At which share of Nb replaced by Mo does the lattice parameter a of NbAs (I4_1md) come to 3.436 Å, within 0.001 Å? I answered this with PBEsol calculations in Quantum ESPRESSO 7.5. Runs can be done at 0, 5.56, 10 and 25 % and at no other setting.

I started at 5.56 %, which gave 3.439 Å.

The value is too high, and one run alone does not show the direction. A second run at 0 % gave 3.445 Å.

A straight line through the last two runs reaches the target at about 8.3 %. The nearest setting available is 10 %, and it gave 3.436 Å.

Since this lies within the tolerance, no further runs were needed. The search took three runs in total.

The table below lists every run described above, in the order in which I made them.

| share replaced (%) | a (Å) |
|---|---|
| 5.56 | 3.439 |
| 0 | 3.445 |
| 10 | 3.436 |